## Selecting among crystals that contain hafnium by band gap

To find which of 10 crystals that contain hafnium reaches a band gap of 1.682 eV within 0.200 eV, the candidates are calculated one after another with CP2K at the PBE level. All crystals were first relaxed at the r2SCAN level, and these structures were then used throughout.

The following table records the mean atomic mass, already known for every candidate.

| candidate | mean atomic mass (u) |
|---|---|
| Hf2TaAlO8 (I-4) | 57.74 |
| ZrHfTi2Si4Ge4 (C2) | 64.03 |
| HfW2N3 (P2/m) | 98.03 |
| HfNbN2 (P-3m1) | 74.85 |
| BaSrHfTiO6 (F-43m) | 54.73 |
| YHf2TaO8 (I-4) | 62.90 |
| HfOs2 (P6_3/mmc) | 186.32 |
| Hf3TiO8 (Cmmm) | 59.28 |
| Zr2Hf3TiN6 (C2/m) | 70.82 |
| Hf2GeO6 (C222) | 58.40 |

Earlier results for crystals that contain hafnium point to a common trend: where the mean atomic mass is higher, the band gap is mostly smaller. This relation guided the choice of candidates. Calculated first, Zr2Hf3TiN6 has a band gap of 0.000 eV. The value lies below the target, which points to a candidate whose mean atomic mass is lower. For BaSrHfTiO6, with 54.73 u, the result is 2.431 eV. A straight line through the last two points indicates a mean atomic mass of about 59.69 u, and Hf3TiO8, whose mean atomic mass of 59.28 u is the nearest among the rest, returns 1.734 eV. This crystal is therefore the one that was sought, and the search ended there.